The question is simple to state: what thickness of a film with (100) faces gives NbWSi4 (C2/m) a density of states near the Fermi level of 0.44 states/eV per atom, to within 0.02 states/eV per atom? Calculations with PBEsol in GPAW provide the answer. The settings at which I am able to carry out runs are 4, 8, 12 and 16 Å.

I begin at 8 Å, which gives 0.60 states/eV per atom. Since the result lies above the target and one run says nothing about the direction, I add a run at 16 Å, which gives 0.45 states/eV per atom. That is close enough to the target of 0.44 states/eV per atom, and I stop after two runs.